Finding the share of In replaced by Bi that gives InAgO2 (R-3m) the wanted lattice parameter a

The aim is to locate the share of In replaced by Bi for which InAgO2 (R-3m) has a lattice parameter a of 3.5510 Å, accurate to 0.0200 Å, and MACE 0.3.16 calculations at the MACE-MPA-0 level serve this purpose. In practice this question can only be addressed at 0, 33.3, 66.7 and 100 %, since these are the only settings at which runs are possible.

At 33.3 %, the initial calculation yields 3.4417 Å. Being too low, the value calls for a second run to find the direction, and at 0 % this yields 3.3412 Å. A straight line through the last two runs reaches the target at about 70 %, and the nearest available setting, 66.7 %, gives 3.5474 Å. This value is within the tolerance of the target, so no further runs were needed, and the search was complete after three runs.